**Search over biaxial strain in the (100) plane for a chosen volume per atom of ZrHfTiN3 (I4mm)**

The question was at which biaxial strain in the (100) plane the volume per atom of ZrHfTiN3 (I4mm) would be 11.10 Å³, with a tolerance of 0.02 Å³. It was answered by runs with PBEsol in VASP. Calculations could be carried out only at 0, +0.75, +1.5 and +2.25 %.

A first calculation at 0 % yielded 10.95 Å³.

It was known that stretching a crystal usually gives it more volume. As the value was too low, +0.75 % was chosen next, and it gave 11.06 Å³.

The result had moved toward the target without reaching it, so +1.5 %, further in the same direction, was tried next and gave 11.16 Å³.

Neither +0.75 % nor +1.5 % gave a result within the tolerance, although the two settings were neighbours and their results enclosed the target of 11.10 Å³. Of the two, +0.75 % was closer, with 11.06 Å³. The target would have been reached at about +1.05 % on a straight line between them.